Our question is simple to state: what biaxial strain in the (0001) plane brings the mean nearest-neighbour distance of WMoSe2S2 (P-6m2) to 2.4618 Å, to within 0.0020 Å? Calculations with LDA in Quantum ESPRESSO 7.5 will tell us. Runs are available at -3, -1.5, 0, +1.5 and +3 % and at no other settings.

A first calculation at 0 % yields 2.4474 Å. The result is too low, and stretching a crystal usually moves its atoms apart. Following that, we choose +1.5 % for the next run and obtain 2.4569 Å. We are closer but not there yet. A run further on, at +3 %, gives 2.4673 Å. This search does not succeed. The neighbouring settings +1.5 % and +3 % give results on either side of the target of 2.4618 Å, but both are outside the tolerance. The closer result belongs to +1.5 %, at 2.4569 Å. Joining the two results with a straight line, we would expect the target at about +2.2 %.

The table below lists every run described above, in the order in which it was made.

\begin{tabular}{lr}
\hline
strain (\%) & mean nearest-neighbour distance (Å) \\
\hline
0 & 2.4474 \\
1.5 & 2.4569 \\
3 & 2.4673 \\
\hline
\end{tabular}